Which pressure gives LaYGa4Pt4 (P4mm) a lattice parameter a of 4.078 Å, to within 0.008 Å? We find out by calculating with r2SCAN in the unnamed code. We can only run calculations at 0, 4, 8, 12 and 16 GPa, so those are the settings we have to work with.

We start at 0 GPa and get 4.209 Å. Right now we are too high. Here the physics helps: pressure usually shortens the lattice parameters. That points us to 8 GPa, which gives 4.115 Å. The linear estimate from the last two runs puts the target at about 11.1 GPa. So we go to 12 GPa, the nearest setting we have, which gives 4.081 Å. That is within the tolerance, so we stop here after three runs.